Selecting crystals that contain antimony by their density: a worked example

Which of 11 crystals that contain antimony has a density of 5.46 g/cm³, within 0.07 g/cm³? The density is calculated for one candidate at a time with PBEsol in VASP. The table below lists the mean atomic mass of each candidate, which is already known.

| candidate | structure | mean atomic mass (u) |
|---|---|---|
| SrCu2Sb2 | P-3m1 | 92 |
| Ge2Sb2Te5 | P1 | 114 |
| Y3Sc2InSb6 | P3m1 | 100 |
| Al4GaSb2As3 | R3m | 65 |
| Li3SbO4 | I4/mmm | 26 |
| TaNbSb4 | P2/c | 127 |
| Ga3SbAsP | Pm | 73 |
| AlGa3Sb2As2 | P-4m2 | 79 |
| Bi2Sb2P3I3 | Cm | 114 |
| AlGaIn2SbAs3 | Cm | 84 |
| Sb2PIO | P4/nmm | 83 |

The choice is guided by earlier results for crystals that contain antimony. In these, the crystals with a higher mean atomic mass mostly also have a higher density.

We start with SrCu2Sb2, which gives 6.36 g/cm³. Too high. Following the rule of thumb, we pick AlGa3Sb2As2, with a lower mean atomic mass of 79 u. The result is 5.07 g/cm³. Linear estimate: a mean atomic mass of about 83 u. Nearest candidate left: Sb2PIO, with 83 u. Result: 5.43 g/cm³. This crystal meets the target of 5.46 g/cm³ within the tolerance. The search ends here, after three runs.